## Searching among crystals that contain strontium for a crystal with a chosen formation energy

Which of 13 crystals that contain strontium has a formation energy of −2.082 eV/atom, to within 0.050 eV/atom? The formation energy is calculated for one candidate after another with PBE in Quantum ESPRESSO 7.5.

From earlier calculations, volume per atom is already known for each candidate:

| candidate | structure | volume per atom (Å³) |
|---|---|---|
| Sr2NbAgO6 | Fm-3m | 13.85 |
| SrHfSb2Te2 | P4mm | 28.94 |
| Sr4Zr2SnPbO12 | P4/m | 14.32 |
| Sr2CuO3 | Immm | 14.87 |
| SrSc2TiO6 | R32 | 12.94 |
| Sr2NbAlO6 | P4/mmm | 12.34 |
| SrSn2PbO6 | Amm2 | 13.97 |
| Sr2NbRuO6 | P4/mmm | 12.96 |
| SrLaNbZnO6 | F-43m | 13.07 |
| KSrHfBiO6 | F-43m | 14.59 |
| Sr3TiMoO7 | I4mm | 13.43 |
| SrNbO3 | cubic perovskite | 13.41 |
| SrCaSnPbO6 | Cm | 14.16 |

Earlier results for crystals that contain strontium show that those with a larger volume per atom mostly have a higher formation energy. This guides the choice among the candidates. Starting with KSrHfBiO6, the calculation gives −2.222 eV/atom. Since the result is too low, Sr2CuO3 is chosen next for its larger volume per atom of 14.87 Å³, and it gives −2.082 eV/atom. Being within the tolerance, this crystal concludes the search.